This search looks for the biaxial strain in the (001) plane at which Ga3AsP2 (Cc) reaches a mean nearest-neighbour distance of 2.4151 Å, within 0.0020 Å. I ran the calculations with PBE in GPAW 26.7.0. In this setup, runs are possible only at -3, -2, -1 and 0 %.

The first run, at -3 %, gave 2.3714 Å.
So far the result is too low. It is known that stretching a crystal usually moves its atoms apart. On that basis I continued with -1 %, which gave 2.4007 Å.
The linear estimate from the two latest runs is 0.0 %. Taking the nearest setting, 0 %, I obtained 2.4148 Å.
The result lies within the tolerance of the target, so no further runs are needed.